Calculations with PET-OMAD-S in UPET are used to find out at which pressure the lattice parameter a of YPtSb (half-Heusler) equals 6.4917 Å, to within 0.0020 Å. Runs are available only at the following settings: 0, 0.5, 1, 1.5 and 2 GPa.

The starting point is 0 GPa, and the result there is 6.5330 Å. The next setting follows from the fact that pressure usually shortens the lattice parameters. Since the value so far is too high, the run is made at 0.5 GPa, and the result is 6.5226 Å. From the last two runs, a linear estimate puts the target at about 1.99 GPa. The run is made at 2 GPa, the nearest available setting, and gives 6.4921 Å. This result is within the tolerance, so the search ends here.